The target is a minimum direct gap of 1.35 eV, within 0.20 eV, and the candidates are 14 crystals that contain silicon. Calculations with PBE in Quantum ESPRESSO are run for one of them at a time. The table below gives the formation energy of the candidates, as found in earlier calculations.

```
candidate            formation energy (eV/atom)
Si5SnC6 (P3m1)                           0.0032
KAlSiO4 (P6_3)                          −2.7761
Hf3SiGe2O12 (P2)                        −2.6367
Si2Ge3PbN8 (Pm)                         −0.0897
Si2GeSnO8 (Immm)                        −1.9726
Ti5SiN8 (I-4)                           −1.1857
Zr3SiGe2O12 (P2)                        −2.5969
ZrSi2Ge3N8 (Pm)                         −0.5373
Ca2SiO4 (I4/mmm)                        −2.8717
Y2Si3N4O3 (P-42_1m)                     −2.0881
Si7Sn (P-43m)                            0.0806
Cs3La3Si2Br4 (Cc)                       −1.1197
SnSiO4 (P2)                             −2.0262
SiGe3O8 (C2)                            −1.8904
```

For crystals that contain silicon, earlier results suggest that where the formation energy is higher, the minimum direct gap is mostly smaller. That points us toward the next candidate.

We start with Si2GeSnO8, which gives 2.18 eV. That is too high, so we turn to a crystal with a higher formation energy: Ti5SiN8, whose formation energy is −1.1857 eV/atom. It gives 1.28 eV. That matches the target of 1.35 eV, so this crystal is the one sought.